Aim: find the pressure at which SrTiO3 (cubic perovskite) has a lattice parameter a of 3.857 Å (tolerance 0.002 Å). Method: PBEsol, run in VASP. Only 0, 2, 4 and 6 GPa can be run, and nothing else is available.

Began at 0 GPa and got 3.896 Å. The result is too high, and pressure usually shortens the lattice parameters. Moved to 4 GPa accordingly, which gives 3.869 Å. The last two runs, joined by a straight line, meet the target at roughly 5.8 GPa. Using 6 GPa, the nearest available, gives 3.857 Å. Inside the tolerance, so search finished. Total: three runs.